We look for the strain along [110] under uniaxial stress that brings the density of Ir (fcc) to 22.368 g/cm³, with a tolerance of 0.010 g/cm³, using MEAM calculations in LAMMPS 22 Jul 2025. Calculations can only be run at the following settings: -0.8, 0, +0.8 and +1.6 %.

The first run, at 0 %, gives 22.548 g/cm³.

At this stage the value is too high. We know that stretching a crystal usually lowers its density, so we move to +0.8 % and obtain 22.454 g/cm³.

From a straight line through the two most recent points, the target lies near +1.53 %. At +1.6 %, the nearest available setting, the result is 22.363 g/cm³.

This result is close enough to the target, so no further runs are needed.